Our goal was a uniaxial stress of 6.18 GPa, within 0.70 GPa, for LaYAl2O6 (R32). The question was which strain along [0001] under uniaxial stress gave this, and we found out by calculation with PBEsol in VASP. We could only run calculations at -2, -1, +1 and +2 %, so we limited the search to these settings.

Our first run was at -1 %. It gave -3.57 GPa. At this point the value was too low. We knew that more stretching needs more tensile stress, so we chose +1 % as the next setting, on the side that this pointed to. It gave 3.42 GPa. The last two runs defined a straight line, which met the target at about +1.8 %. We chose +2 % as the nearest setting, and it gave 6.67 GPa. That result fell within the tolerance of the target, and we ended the search after three runs.